The task: find the biaxial strain in the (001) plane at which YBiSbBrO4 (I4/mmm) has a minimum optical phonon frequency of 56.4 cm⁻¹, within 0.4 cm⁻¹. We use PET-OMat-S in UPET for each run. Pick from -0.75, 0, +0.75 and +1.5 %. Those are the only settings we can run.

Our first setting is 0 %. It gives 58.2 cm⁻¹. Too high. We do not yet know which way the setting should move. A second run at +0.75 % gives 56.1 cm⁻¹. That falls within the tolerance. We are done after two runs.